We sought the share of Zr replaced by Hf at which the volume per atom of ZrN (rock salt) reaches 11.81 Å³ within 0.03 Å³, using SevenNet-l3i5 calculations in SevenNet 0.13.0. Calculations are available only at the following settings: 0, 25, 50, 75 and 100 %.

The first setting, 0 %, gives a value of 12.28 Å³. The first run used the extreme setting and returned a value that was too high. This left settings on a single side of it, of which 50 % was tried next. The result was 11.96 Å³. Drawing a straight line through the two most recent runs gives an estimate of about 73 %. The nearest setting available is 75 %, which yields 11.81 Å³. This lies within the tolerance of the target value, and the search therefore stops here.